Runs with r2SCAN in VASP 6.6.1 are used to find the share of Se replaced by Te at which Pb2SeS (R-3m) reaches a lattice parameter b of 4.30 Å. A deviation of up to 0.01 Å is accepted. Runs are possible only at 0, 25, 50, 75 and 100 %.

The first run, at 50 %, gives 4.36 Å.

Too high so far. To find the direction, we try 25 %. The result is 4.33 Å.

The direction was right, the step too short. So we continue to 0 %. The result is 4.30 Å.

The result lies within the tolerance. No further runs are needed.